## Search over share of B replaced by Al for a chosen mean nearest-neighbour distance in BP (zinc blende)

Aim: find the share of B replaced by Al at which BP (zinc blende) has a mean nearest-neighbour distance of 1.949 Å, within 0.020 Å. Calculations with PBEsol in VASP. Available settings for the runs: 0, 33.3, 66.7 and 100 %. No other values can be run.

Starting at 100 %, the result is 2.369 Å.

The starting setting was the end of the available range, and its value was too high. The search can move in one direction only. Next: 33.3 %, giving 2.033 Å.

Not yet far enough. Continuing in the same direction to 0 % gives 1.958 Å.

The target was 1.949 Å, and this result is within tolerance. Done.